Which of these 12 films with (001) faces has an ionisation energy of 6.4 eV, to within 0.1 eV? We work through them one at a time with HSE06@PBE in GPAW. The atomic positions and cell shapes used here were obtained earlier with PBEsol.

The table below lists the band gap of each candidate, taken from earlier calculations.

| candidate | crystal structure | film | band gap (eV) |
|---|---|---|---|
| Ba2ZrO4(001) | I4/mmm | 6.7 Å | 3.992 |
| Li2PtF6(001) | P4_2/mnm | 13.7 Å | 4.608 |
| ZrO2(001) | I4_1/amd | 10.7 Å | 5.153 |
| NaBr(001) | rock salt | 5.9 Å | 5.490 |
| PbS(001) | rock salt | 14.8 Å | 1.116 |
| Ir2SbAsS2(001) | P2_1 | 17.7 Å | 1.054 |
| CsI(001) | rock salt | 7.6 Å | 4.885 |
| ZnWO4(001) | P2/c | 4.9 Å | 5.839 |
| ZnP2(001) | P4_12_12 | 13.8 Å | 2.194 |
| BaSeS3(001) | P2_1/m | 13.6 Å | 1.998 |
| CsSrBr3(001) | Pnma | 8.1 Å | 5.297 |
| MgZn2O3(001) | Immm | 18.0 Å | 2.632 |

Earlier results for films with (001) faces show that those with a larger band gap mostly have a higher ionisation energy. We use this to guide the choice among the candidates. Our first calculation is for PbS(001): 4.5 eV. The result is below the target. We move to a larger band gap and pick Ba2ZrO4(001) (3.992 eV), which gives 4.9 eV. Since we fell short, we look for a larger band gap. NaBr(001), at 5.490 eV, gives 7.4 eV. A straight line through the last two results puts the target at a band gap of about 4.891 eV. Of the candidates left, CsI(001) comes nearest (4.885 eV), and it gives 6.1 eV. From the two latest results, a straight line gives a band gap of roughly 5.025 eV. Among those left, ZrO2(001) is nearest with 5.153 eV, and its result is 7.1 eV. End of search, five runs in total. To reach 6.4 eV, the crystal would need a band gap between 4.885 eV and 5.153 eV, as both the results and the search rule indicate. None of the remaining untried candidates lies there. The closest value we obtained was 6.1 eV, for CsI(001).